Using SIESTA and WC, we search for the biaxial strain in its plane at which GaS (single layer) reaches an ionisation energy of 6.066 eV within 0.010 eV. Calculations are available only at the following settings: -1.2, 0, +1.2 and +2.4 %.

At +1.2 %, the first result is 6.133 eV. One run cannot show whether to increase or decrease the setting, and the value is too high. At +2.4 % we obtain 6.070 eV. We have reached the target of 6.066 eV within the tolerance, so we stop.